To identify which of 11 indium vacancies has a defect formation energy of 1.4 eV within 0.2 eV, we compute the defect formation energy of individual candidates sequentially with PET-OMat-S+D3(BJ) in UPET 0.3.1. For each candidate, the maximum shift of a host atom has been determined in earlier calculations. These values are collected below.

```
candidate   crystal structure                                               defect  max. shift of a host atom (Å)
In5As2P2N                 R3m           In vacancy (site 2 of 5), cell of 29 atoms                            0.8
GaInSeS                  P3m1  In vacancy (next to 1 Ga and 3 S), cell of 31 atoms                            0.7
In5Sb3As2                 R3m           In vacancy (site 5 of 5), cell of 29 atoms                            2.3
In2BiSbTe6                  –    In vacancy (site 2 of 2), sheet, cell of 19 atoms                            2.5
Al3InP4                  P3m1                         In vacancy, cell of 31 atoms                            0.5
GaIn3Se3S                P3m1           In vacancy (site 1 of 3), cell of 31 atoms                            1.3
AlInCdO4                  R3m                         In vacancy, cell of 27 atoms                            0.2
Ga3InS4                  P3m1                         In vacancy, cell of 31 atoms                            1.3
InCuSn2P4                 I-4                         In vacancy, cell of 31 atoms                            0.4
AlGa2InO6                  R3                         In vacancy, cell of 39 atoms                            0.3
In2AsP                   P3m1  In vacancy (next to 1 As and 3 P), cell of 35 atoms                            0.5
```

As earlier results for indium vacancies show, candidates whose maximum shift of a host atom is larger usually have a defect formation energy that is lower. The search is steered by this trend. The search starts with the In vacancy in Ga3InS4, which gives 3.2 eV. This result is too high, so a crystal with a larger maximum shift of a host atom is chosen next: the In vacancy in In5Sb3As2, with a maximum shift of a host atom of 2.3 Å. It gives 2.1 eV. The value lies above the target. The next candidate, the In vacancy in In2BiSbTe6, has a larger maximum shift of a host atom of 2.5 Å and gives 1.4 eV. With this result, the desired crystal has been found after three runs in total.